**Which thickness of a film with (311) faces gives the wanted ionisation energy for Li2O (antifluorite)**

The task is to find the thickness of a film with (311) faces at which the ionisation energy of Li2O (antifluorite) reaches 5.03 eV, within 0.03 eV. Calculations with HISS in the unnamed code answer it. The structures used here come from an earlier relaxation with HSE06. Only 5.5, 9.7, 13.8 and 18 Å can be used. Other settings are not available for runs.

First run: at 13.8 Å, the value is 5.66 eV. Too high so far. To find the direction, the next run is at 18 Å. The result is 5.67 eV. Wrong direction. The next run goes to the other side, at 9.7 Å. It gives 5.62 eV. The last step went the right way. It did not go far enough. The next run is at 5.5 Å. It gives 5.05 eV. The target is met. The search ends here, after four runs.